Goal: pick, from 9 crystals of two elements, a crystal with a longitudinal speed of sound of 8.3 km/s within 0.2 km/s. The longitudinal speed of sound comes from r2SCAN runs in GPAW, one candidate at a time.

Earlier calculations supply the mean nearest-neighbour distance for every candidate. The table collects these values.

\begin{tabular}{lr}
\hline
candidate & mean nearest-neighbour distance (Å) \\
\hline
NiO (rock salt) & 2.098 \\
SnSe (rock salt) & 3.006 \\
NbTe4 (P4/mcc) & 2.895 \\
Si5Ge (P3m1) & 2.364 \\
MgO (zinc blende) & 1.979 \\
LiBi (P4/mmm) & 3.202 \\
HgTe (zinc blende) & 2.847 \\
CdSe (wurtzite) & 2.652 \\
Si3C5 (P-43m) & 1.744 \\
\hline
\end{tabular}

Earlier results show a trend within crystals of two elements. A larger mean nearest-neighbour distance mostly comes with a lower longitudinal speed of sound, which points to the next candidate.

Starting with Si3C5, we obtain 13.1 km/s. That is too high, so the next candidate has a larger mean nearest-neighbour distance: Si5Ge, at 2.364 Å. It gives 8.0 km/s. The result falls short of the target. We move to a smaller mean nearest-neighbour distance and take NiO (2.098 Å), which yields 7.2 km/s. The value for NiO goes the wrong way despite its mean nearest-neighbour distance. The rule of thumb has limits, and the search carries on. To raise the value, we pick a crystal with a smaller mean nearest-neighbour distance, MgO at 1.979 Å. It gives 8.3 km/s. This crystal satisfies the target of 8.3 km/s within the tolerance, and the search closes after four runs.